## Finding the number of layers that gives CdCl2 (R-3m) a target minimum direct gap

We search for the number of layers at which the minimum direct gap of CdCl2 (R-3m) reaches 4.67 eV within 0.02 eV, computing each run with r2SCAN in VASP 6.6.1. The crystal structures stem from an earlier relaxation with r2SCAN+D3(BJ). We restrict the calculations to the settings 1, 2, 3 and 5 layers, since the setup admits no others.

We start at 2 layers and obtain 4.46 eV. We are below the target and do not yet know the direction, so we probe 5 layers. The result is 4.30 eV.

The value moves away from the target, so we reverse direction and run at 1 layer. We obtain 4.68 eV. That meets the tolerance, so no further run is needed.